The task: find one of 12 films with (11-20) faces that contain germanium whose surface energy is 1.013 J/m², within 0.030 J/m². We calculate candidates one by one with LDA in CP2K. Earlier calculations give the mean nearest-neighbour distance of each candidate. The table lists them.

```
candidate          crystal structure   film  mean nearest-neighbour distance (Å)
LaAl2Ge2(11-20)                P-3m1  6.4 Å                                 2.61
SiGe2Pb(11-20)                  P3m1  6.3 Å                                 2.46
GeSnTeS(11-20)                   R3m  8.3 Å                                 2.56
SiGePbC(11-20)                  P3m1  7.6 Å                                 2.04
SiGe2C(11-20)                   P3m1  5.3 Å                                 2.02
CdGeO3(11-20)                   R-3c  5.3 Å                                 1.90
NiGe(11-20)                     R-3m  9.8 Å                                 2.35
HgGeSb2(11-20)                   R3m  9.0 Å                                 2.63
GeSnTeSe(11-20)                  R3m  8.3 Å                                 2.66
Ge2SnTe2Se(11-20)               P3m1  6.3 Å                                 2.63
GeSn2C(11-20)                    R3m  3.9 Å                                 2.17
Si3Ge2C(11-20)                  P3m1  7.2 Å                                 2.11
```

Earlier results for films with (11-20) faces that contain germanium show that those with a larger mean nearest-neighbour distance mostly have a lower surface energy. We use this to guide the choice.

GeSnTeSe(11-20) goes first. It gives 0.389 J/m². This is too low. So we pick a crystal with a smaller mean nearest-neighbour distance: SiGePbC(11-20), with 2.04 Å. It gives 0.985 J/m². So this crystal is the one we want. The search ends.